The question addressed here is at which biaxial strain in the (001) plane the mean nearest-neighbour distance of ZnCdO2 (Cm) reaches 2.0220 Å, within 0.0006 Å, and calculations with VASP at the PBEsol level are used to answer it. In practice this question can only be addressed at -2, -1, 0, +1 and +2 %, since these are the only settings at which runs are possible.

At 0 %, the initial calculation yields 2.0247 Å.

The result so far was too high, and since stretching a crystal usually moves its atoms apart, the next run used -1 %, which gave 2.0218 Å. This lies within the tolerance, and the search ended there.